### Selection of a crystal from crystals of space group R3 that contain oxygen by its Debye temperature

The search is for a crystal among 13 crystals of space group R3 that contain oxygen whose Debye temperature is 376.76 K within 10.00 K. Calculations with PET-OMat-S in UPET 0.3.1 are done for one candidate at a time. Values of volume per atom known from earlier calculations are listed below for each candidate:

| candidate | volume per atom (Å³) |
|---|---|
| NaLiHfWO6 | 11.85 |
| Ni3SO6 | 9.38 |
| ScGaBi2O6 | 13.30 |
| ScAlBi2O6 | 12.71 |
| Li2HfWO6 | 10.98 |
| ScBBi2O6 | 14.44 |
| TiFe2BiO6 | 12.15 |
| Ag6WSiO8 | 15.96 |
| Ti2MnPbO6 | 12.10 |
| TiFe2PbO6 | 11.94 |
| Li2NbVO6 | 10.43 |
| VIn3O6 | 12.61 |
| Sc2AlGaO6 | 10.65 |

Earlier results for crystals of space group R3 that contain oxygen indicate that those with a larger volume per atom mostly have a lower Debye temperature, and the choice was guided by this. Ni3SO6 was calculated first and gives 610.63 K. To bring the result down, VIn3O6 was tried, having a larger volume per atom of 12.61 Å³. It gives 433.20 K. From a straight line through the two most recent results, a volume per atom of about 13.64 Å³ is expected to meet the target. ScGaBi2O6, with 13.30 Å³, is nearest among those left and yields 331.14 K. A linear estimate from the last two results places the target near a volume per atom of 12.99 Å³. The closest remaining candidate is ScAlBi2O6, at 12.71 Å³, which gives 384.52 K. The result lies within tolerance, so this is the crystal being searched for.